Using PBE+D3 in GPAW, we calculate the band gap of 10 sheets that contain gallium one at a time until one comes to 1.310 eV, within 0.050 eV. The mean nearest-neighbour distance of each candidate is known from earlier calculations and is listed below.

| candidate | form | mean nearest-neighbour distance (Å) |
|---|---|---|
| GaInTe2 | single layer | 2.697 |
| AlGaTe2 | 2 layers | 2.590 |
| GaN | single layer | 1.886 |
| GaSe | single layer | 2.473 |
| GaInSeS | 3 layers | 2.514 |
| GaTe | turned 180°, Te over Te | 2.570 |
| GaS | 2 layers | 2.362 |
| GaInS2 | single layer | 2.454 |
| Ga2SeS | single layer | 2.425 |
| Ga2Te2S | single layer | 2.643 |

We choose with a rule drawn from earlier results for sheets that contain gallium: a larger mean nearest-neighbour distance mostly means a smaller band gap.

We calculate GaN first and obtain 1.890 eV. Too high. The next candidate, GaS, has a larger mean nearest-neighbour distance (2.362 Å) and gives 2.036 eV. Here the rule of thumb fails, since GaS moves the result away from the target. We bear in mind that the mean nearest-neighbour distance is not all that counts and continue. To bring the value down, we pick AlGaTe2, whose mean nearest-neighbour distance of 2.590 Å is larger. This yields 1.358 eV. That matches 1.310 eV within the tolerance, so this crystal is the one sought, found after three runs.